The task: find, among 9 crystals that contain ruthenium, a crystal whose density of states near the Fermi level is 1.42 states/eV per atom, within 0.04 states/eV per atom. Each candidate gets its own PBEsol calculation in SIESTA.

Our starting point is the mean atomic mass of each candidate, listed below.

```
candidate          mean atomic mass (u)
VRu (Imma)                         76.0
GaRu3 (P6_3/mmc)                   93.2
RuWCN (P-6m2)                      77.7
Al2CuRu (P4/mmm)                   54.6
RuMoN2 (P-3m1)                     56.3
CuRu (WC type)                     82.3
Al2RhRu (Heusler)                  64.5
AlCuRu (Imma)                      63.9
Co2RuSi6 (P-3m1)                   43.0
```

The choice follows a trend seen in earlier results for crystals that contain ruthenium. Those with a higher mean atomic mass mostly have a higher density of states near the Fermi level.

1. Our first choice, Al2CuRu, yields 0.30 states/eV per atom.
2. Too low. A higher mean atomic mass should help, so we try GaRu3 (93.2 u) and get 1.42 states/eV per atom.

This crystal meets the requirement, and we end the search.